Calculations with HSE06 in the unnamed code are used to find a suitable thickness of a film with (100) faces for ZnHgSe2 (Pna2_1). The target is a band gap of 2.27 eV. The tolerance is 0.04 eV. The available settings are limited to 3.6, 7.2, 10.7 and 14.3 Å.

At 14.3 Å, the first run gives 1.52 eV.

An extreme setting was used first. Its result is too low. This leaves the settings on one side only. The workflow selects 10.7 Å from them and obtains 1.67 eV.

The last step fell short. The search continues past it, at 7.2 Å. The calculation gives 1.90 eV.

More change in the same direction is needed. The next run uses 3.6 Å. It yields 2.26 eV.

This value lies within the tolerance. The search is complete after four runs.